**The transverse strain of CaCoO2 (P4/mmm) as a function of strain along [100] under uniaxial stress**

Our task is to find the strain along [100] under uniaxial stress that brings the transverse strain of CaCoO2 (P4/mmm) to 0.56 %, within 0.06 %. Each trial is a calculation with PBE, run in GPAW. Only a fixed set of settings can be run: -1.6, -0.8, +0.8 and +1.6 %.

The first run, at +1.6 %, gives -0.56 %. Here the result is too low. Since a crystal that is stretched in one direction usually shrinks across it, we can tell where to look rather than guess. The next run uses +0.8 %, and it yields -0.28 %. From the last two points, a straight line predicts the target at roughly -1.60 %. At -1.6 %, the nearest available setting, we get 0.56 %. The result lies within the tolerance, so no further runs are needed.